### Picking a crystal by its ionisation energy from films that contain titanium

Among 11 films that contain titanium, we want one whose ionisation energy comes to 7.417 eV, within 0.100 eV. The calculations use r2SCAN+rVV10 in the unnamed code, one candidate at a time. Here is the mean nearest-neighbour distance for each candidate, as found in earlier calculations:

| candidate | crystal structure | film | mean nearest-neighbour distance (Å) |
|---|---|---|---|
| HfTiO4(100) | C2/m | 15.4 Å | 1.940 |
| MgTiO3(0001) | R-3 | 4.6 Å | 1.896 |
| Ti3Pb2O8(110) | C2/m | 5.3 Å | 1.920 |
| TiNiGe(110) | half-Heusler | 7.9 Å | 2.359 |
| KLaTiO4(100) | P4/nmm | 9.5 Å | 2.101 |
| KLaTi2O6(100) | I-42m | 8.2 Å | 1.996 |
| TiSi(100) | Pnma | 6.5 Å | 2.433 |
| ZrTi3O8(010) | Cmmm | 10.0 Å | 1.909 |
| TiO2(110) | rutile | 9.6 Å | 1.882 |
| Cs2TiBr3Cl3(11-20) | R3m | 3.7 Å | 2.651 |
| ZrTiO4(100) | Pmma | 3.9 Å | 1.895 |

To choose well, we use what earlier results show for films that contain titanium, namely that a larger mean nearest-neighbour distance mostly comes with a lower ionisation energy. We begin with KLaTiO4(100), and the result is 4.688 eV. Since the result is too low, the next candidate should have a smaller mean nearest-neighbour distance. We take TiO2(110) (1.882 Å) and get 7.721 eV. A straight line through the last two results puts the target at a mean nearest-neighbour distance of about 1.904 Å. Of the crystals left, ZrTi3O8(010) comes nearest, with 1.909 Å, and it gives 7.367 eV. That is the crystal we wanted. The search ends here.